## Search over strain along [001] under uniaxial stress for a target density of Nb2CN (P4/nmm)

Wanted is the strain along [001] under uniaxial stress at which the density of Nb2CN (P4/nmm) comes to 7.768 g/cm³, give or take 0.010 g/cm³. The answer comes from calculations with PET-MAD-S 1.6 in UPET 0.3.1. Runs are possible only at 0, +1.5, +3 and +4.5 %.

At +1.5 %, the first calculation gives 7.850 g/cm³. So far the value is too high. It is known that stretching a crystal usually lowers its density. This points to +4.5 % as the next setting. The result is 7.702 g/cm³. A linear estimate from the last two runs puts the target at about +3.2 %. The closest setting on offer is +3 %. It gives 7.774 g/cm³. The result is close enough to the target. No further runs are needed.